For Ba3ZrTi2O9 (P4/mmm) I look for the biaxial strain in the (001) plane at which the in-plane stress comes to 1.612 GPa, within 0.300 GPa, using PET-MAD-S 1.6 calculations in UPET. The runs I have available cover -1, -0.5, +0.5 and +1 % and nothing in between.

The first run, at −1 %, gives −3.566 GPa. I have a value that is too low. Because more stretching needs more tensile stress, the next setting to try is +0.5 %, and it yields 1.641 GPa.

This is near enough to 1.612 GPa, and the search is finished. For exactly 1.612 GPa, interpolation between the runs gives about +0.492 %.